**Which of the crystals with the rock-salt structure meets a target density**

Among 12 crystals with the rock-salt structure, one with a density of 6.6 g/cm³ within 0.2 g/cm³ is the goal. We compute the density candidate by candidate with PET-OMat-S in UPET 0.3.1. Each candidate's mean atomic mass is known in advance, as the following table shows.

| candidate | mean atomic mass (u) |
|---|---|
| ScBi | 126.97 |
| ZrGe | 81.93 |
| SnPb | 162.95 |
| AlS | 29.52 |
| TaB | 95.88 |
| FeN | 34.93 |
| GeSb | 97.19 |
| NaF | 20.99 |
| FeSi | 41.97 |
| InCl | 75.13 |
| LiC | 9.48 |
| CuH | 32.28 |

Earlier results indicate that, within crystals with the rock-salt structure, the density is mostly higher where the mean atomic mass is higher. This trend guides the selection.

The first candidate is TaB, and its density is 13.1 g/cm³.

To bring the result down, the next candidate is LiC, whose mean atomic mass of 9.48 u is lower. It gives 1.6 g/cm³.

A straight line through the last two results puts the target at a mean atomic mass of about 47.05 u. Of the candidates left, FeSi comes nearest with 41.97 u, and it gives 5.4 g/cm³.

Since the value is too low, the search moves to InCl, whose mean atomic mass is higher at 75.13 u. Its result is 3.7 g/cm³.

For InCl, the value moves the wrong way despite its mean atomic mass, which shows the limits of the rule of thumb. The search continues. Since the value is too low, the search moves to ZrGe, whose mean atomic mass is higher at 81.93 u. Its result is 6.6 g/cm³.

This crystal is the one the search looks for, so the search ends.